**Setting the mean nearest-neighbour distance of Zr2N (rutile): a search over thickness of a film with (100) faces**

At which thickness of a film with (100) faces does the mean nearest-neighbour distance of Zr2N (rutile) reach 2.2125 Å, within 0.0020 Å? This is answered with PBEsol calculations in VASP. The available settings are limited to 5.4, 8.1, 10.7 and 13.4 Å.

First run, at 5.4 Å: 2.1857 Å. The first run used the setting at one end of the range, and its value came out too low. That leaves only the settings on one side, so 8.1 Å is tried next. It gives 2.2113 Å. The target is 2.2125 Å, and this result is within tolerance. The search ends after two runs.